Finding a crystal with a given transverse speed of sound among crystals with the rock-salt structure

Among 13 crystals with the rock-salt structure, the one with a transverse speed of sound of 1.124 km/s is to be found, to within 0.200 km/s. The candidates are calculated one at a time in Quantum ESPRESSO 7.5 with PBEsol.

For each candidate, the mean nearest-neighbour distance has been calculated before. The values are as follows.

```
candidate  mean nearest-neighbour distance (Å)
LiBr                                      2.71
KH                                        2.79
TlI                                       3.44
VN                                        2.04
NiH                                       1.83
BaS                                       3.17
LaSe                                      3.01
GeS                                       2.67
MnTe                                      2.81
BaSe                                      3.28
NiS                                       2.33
CsI                                       3.82
AlN                                       2.02
```

The choice of candidates can be guided by earlier results for crystals with the rock-salt structure. In those, the transverse speed of sound was mostly lower when the mean nearest-neighbour distance was larger.

First, LiBr is calculated, and a value of 2.287 km/s is found. The value is too high. The next candidate is therefore BaS, whose mean nearest-neighbour distance of 3.17 Å is larger, and 2.432 km/s is found for it. For BaS, the result moved away from the target rather than towards it. It can be seen that mean nearest-neighbour distance is not the only thing that matters. The search is therefore carried on. A larger mean nearest-neighbour distance should bring the value down, so TlI is chosen, with 3.44 Å. Its result is 1.047 km/s. With this crystal the target is reached, so no further candidates need to be calculated.